## Screening crystals of space group F-43m for a wanted elastic constant C11

The question for this entry: which of 10 crystals of space group F-43m has an elastic constant C11 of 117 GPa, within 4 GPa? We calculate the elastic constant C11 with vdW-DF-cx in SIESTA 5.4.2, one candidate at a time.

From earlier calculations we already know the mean nearest-neighbour distance of every candidate. Here they are:

```
candidate  mean nearest-neighbour distance (Å)
LiMgAuSn                                 2.891
Li2InPd                                  2.766
LiMgPdSn                                 2.814
LiHfAlPd                                 2.728
Li2InNi                                  2.684
LiZrAlPd                                 2.744
LiTiAlPd                                 2.654
LiMgPtSn                                 2.809
Li2InPt                                  2.757
Li2InAg                                  2.844
```

A useful guide for crystals of space group F-43m: in earlier results, a larger mean nearest-neighbour distance mostly came with a lower elastic constant C11. We choose candidates with this in mind.

For LiHfAlPd, the first candidate, the elastic constant C11 is 179 GPa.

The result is above the target. We move to a larger mean nearest-neighbour distance and pick LiMgPdSn (2.814 Å), which gives 99 GPa.

A linear estimate from the last two results points to a mean nearest-neighbour distance of about 2.795 Å. The closest remaining candidate is LiMgPtSn, at 2.809 Å. It gives 115 GPa.

This is close enough to the target of 117 GPa, and the search ends with this crystal after three runs.